# Screening crystals of space group R3m that contain oxygen by lattice parameter a

Task: pick out, from 9 crystals of space group R3m that contain oxygen, one with a lattice parameter a of 5.39 Å (within 0.04 Å). The lattice parameter a comes from SCAN runs in GPAW 26.7.0, one crystal per run.

The mean atomic mass is already known for every candidate. It is listed below.

```
candidate  mean atomic mass (u)
KAsCO                     35.51
SrTiO3                    36.70
KNbO3                     36.00
KPO3                      23.61
KCNO                      20.28
KNO3                      20.22
K2TaNbO6                  44.80
SrHfO3                    62.82
SrZrO3                    45.37
```

Earlier results for crystals of space group R3m that contain oxygen show a pattern. Those with a higher mean atomic mass mostly have a larger lattice parameter a. This guides our choice.

First up is KNbO3, with a result of 5.66 Å. That is too high. So we pick a crystal with a lower mean atomic mass: KPO3, whose mean atomic mass is 23.61 u. It gives 5.79 Å. So KPO3 moved us away from the target. The rule of thumb fails here, and the mean atomic mass is not the whole story. The search goes on. A lower mean atomic mass should bring the value down. So we try KNO3, at 20.22 u. The result is 5.38 Å. So this crystal is the one sought. We stop here.